The task is to find, among 12 crystals of space group P3m1, a crystal whose Debye temperature is 195.3 K to within 10.0 K. The Debye temperature is computed with SevenNet-0 in SevenNet, one crystal after another.

Earlier calculations give the volume per atom of each candidate, as listed in the table below.

| candidate | volume per atom (Å³) |
|---|---|
| ZnCd2HgS4 | 24.917 |
| MnCo9PtRu | 11.400 |
| TiMoC | 12.834 |
| Cd5HgSe2S4 | 27.638 |
| TiNbWN3 | 10.391 |
| RbTlSnF6 | 18.293 |
| Cd8Te4Se3S | 32.602 |
| NiAg2Pt | 15.565 |
| TiNbCrN3 | 9.878 |
| Ta2WCN2 | 10.972 |
| Mg3CdO4 | 13.381 |
| TiNbMoN3 | 10.297 |

What we know from crystals of space group P3m1 is that a larger volume per atom tends to come with a lower Debye temperature. The choice of candidates follows from this.

The first calculation, for TiNbWN3, gives 390.9 K.

The value exceeds the target. Next is ZnCd2HgS4, with a larger volume per atom, namely 24.917 Å³. The calculation gives 201.9 K.

That makes it the crystal we set out to find.